### Which of the crystals that contain gallium has the wanted formation energy

Which of these 15 crystals that contain gallium has a formation energy of -1.26 eV/atom, within 0.05 eV/atom? We find out by calculating one candidate after another with r2SCAN in VASP 6.6.1.

From earlier calculations, the mean nearest-neighbour distance of each candidate is already known:

| candidate | structure | mean nearest-neighbour distance (Å) |
|---|---|---|
| GaIn3Sb4 | Pm-3m | 3.01 |
| Al2GaInSb4 | P-4m2 | 2.70 |
| GaInSbAs | Pm | 2.59 |
| HfGa2 | P6/mmm | 2.55 |
| Al2Ga2InAs5 | R3m | 2.47 |
| Al2Ga2InSb5 | R3m | 2.68 |
| AlGa2InSb4 | P222_1 | 2.84 |
| TiGa5Cu2 | I4/mmm | 2.62 |
| Ga3SbAs2P2 | Cm | 2.42 |
| AlGaInSb3 | P6_3mc | 2.70 |
| Al4GaAsP4 | Cm | 2.37 |
| Ga3AlAs4 | P-43m | 2.45 |
| AlGa3SbAs3 | R3m | 2.49 |
| GaCuO2 | P6_3/mmc | 1.89 |
| AlGa3P2N2 | Cm | 2.06 |

Among crystals that contain gallium, a larger mean nearest-neighbour distance has mostly gone with a higher formation energy in earlier results, so the search uses that.

The first run, for AlGa2InSb4, gives 0.06 eV/atom.

The result is above the target, so we move to a smaller mean nearest-neighbour distance. AlGa3P2N2 has 2.06 Å and gives -0.51 eV/atom.

Since that is too high, we pick a crystal with a smaller mean nearest-neighbour distance, namely GaCuO2 at 1.89 Å. It gives -1.54 eV/atom.

So this is where the search stops. Going by the results so far and the rule we used to pick candidates, the crystal we want should have a mean nearest-neighbour distance between 1.89 Å and 2.06 Å. None of the untried candidates falls in that range. The closest we got was GaCuO2's, at -1.54 eV/atom.